## Matching a wanted density among crystals of two elements

Our goal is a crystal with a density of 7.0 g/cm³, within 0.4 g/cm³, among 11 crystals of two elements. With revPBE+D4 in VASP, we calculate one candidate at a time until we find one. We can use the mean atomic mass, which is already known for all candidates, and which the table below lists.

| candidate | mean atomic mass (u) |
|---|---|
| AuW (zinc blende) | 190.41 |
| HfO2 (Pnma) | 70.16 |
| ZnS (zinc blende) | 48.72 |
| TaN (NiAs type) | 97.48 |
| InAs (zinc blende) | 94.87 |
| HfO2 (Pca2_1) | 70.16 |
| GaN (zinc blende) | 41.87 |
| TiC (WC type) | 29.94 |
| ZnS (wurtzite) | 48.72 |
| SnO2 (P4_2/mnm) | 50.24 |
| TaS2 (CdI2 type) | 81.69 |

Among crystals of two elements, earlier results show that the density is mostly higher when the mean atomic mass is higher, which gives us a sensible order in which to test the candidates.

1. As a first candidate we take ZnS (wurtzite), which gives 4.2 g/cm³.
2. Because the value is below the target, we look for a higher mean atomic mass and take TaS2 (81.69 u). Its result is 7.3 g/cm³.

This is the crystal we wanted, found after two runs.